Using RPBE in Quantum ESPRESSO 7.5, the band gap is calculated for candidates from 10 crystals that contain gallium in turn until one lies within 0.100 eV of 1.574 eV.

The table lists the mean nearest-neighbour distance of each candidate, taken from earlier calculations.

```
candidate     structure  mean nearest-neighbour distance (Å)
GaN            wurtzite                                 1.98
GaP         zinc blende                                 2.40
GaRu          CsCl type                                 2.64
Al2Ga3InN6         P31m                                 1.96
Ga2CdO4          spinel                                 2.07
GaAlN2            P-4m2                                 1.93
AlGaInN3           P3m1                                 1.97
GaCd3N            Pm-3m                                 2.53
GaAlN2             P3m1                                 1.93
GaInN2            P-4m2                                 2.05
```

The candidates are crystals that contain gallium. For such crystals that contain gallium, earlier results link a larger mean nearest-neighbour distance with a smaller band gap in most cases. The choice relies on this link.

The first calculation, for GaAlN2 (P3m1), yields a band gap of 2.677 eV.

The result is too high, so the next candidate has a larger mean nearest-neighbour distance: Ga2CdO4, at 2.07 Å. It gives 1.619 eV.

This is within the tolerance. The search ends after two runs with this crystal.